## A wanted density for LaFeSi (P4/nmm): finding the right share of Fe replaced by Mn

Here it is shown how the share of Fe replaced by Mn can be found at which the density of LaFeSi (P4/nmm) equals 5.968 g/cm³ to within 0.009 g/cm³. Each run is a calculation with PET-OMat-S in UPET 0.3.1. For this question, the settings at which runs can be carried out are 0, 25, 50, 75 and 100 %, and no others.

The search is started at 25 %, where 6.026 g/cm³ is obtained.

Since the value is too high and the right direction is not yet known, a second run is made at 75 %. This gives 5.921 g/cm³.

From the last two runs, a straight line gives about 53 % for the target. The closest available setting, 50 %, is chosen, and 5.962 g/cm³ is found.

The required accuracy has been reached, and the search is finished with three runs.